The question here is at which share of Ga replaced by Al the lattice parameter b of LiGaO2 (Pna2_1) reaches 6.35 Å, within 0.01 Å, and we answer it with PBEsol calculations in VASP 6.6.1. Now, runs can be done at 0, 25, 50, 75 and 100 %, but not at any other setting.

First we try 100 %. That gives 6.28 Å.
An extreme setting was tried first, and its value is too low. The search therefore moves to the remaining side, starting with 75 %, which yields 6.30 Å.
We're heading in the right direction, just not far enough yet. Going on to 25 % gives 6.35 Å.
This lands close enough to 6.35 Å, so we are done after three runs.